# A crystal with the wanted minimum direct gap among crystals of space group R3

The question was which of 11 crystals of space group R3 has a minimum direct gap of 2.552 eV, within 0.100 eV. I calculated the minimum direct gap one candidate at a time with HSE06@PBE in GPAW 26.7.0. These calculations start from structures that had already been relaxed with PBEsol.

The table gives the mean atomic mass, known beforehand, for each candidate.

```
candidate   mean atomic mass (u)
AlGa2N3                       35
Al3Ga3WO12                    35
HfZn2SnO6                     52
AlGa5P6                       47
Ag6BiPS6                      77
LiSn2BiO6                     55
MgIn2GeO6                     42
Ga3InO6                       42
ZrZn2SiO6                     35
Hf3Ge3N8                      62
ZnCdSi2O6                     33
```

For crystals of space group R3, previous results suggest that the mean atomic mass and the minimum direct gap mostly move in opposite directions. Candidates with a higher mean atomic mass should therefore have a smaller minimum direct gap, and I chose on that basis.

First up was MgIn2GeO6, with a result of 3.674 eV.

The value was above the target. Going to a higher mean atomic mass meant LiSn2BiO6, at 55 u, which gave 4.263 eV.

Against the rule of thumb, LiSn2BiO6 took the result further from the target, which shows that the mean atomic mass isn't all that matters. With the result too high, Ag6BiPS6 came next because of its higher mean atomic mass (77 u). It gave 2.388 eV.

Too low, so I picked Hf3Ge3N8, whose mean atomic mass of 62 u is lower. Its result was 2.486 eV.

This one fits, and the search ended after four runs.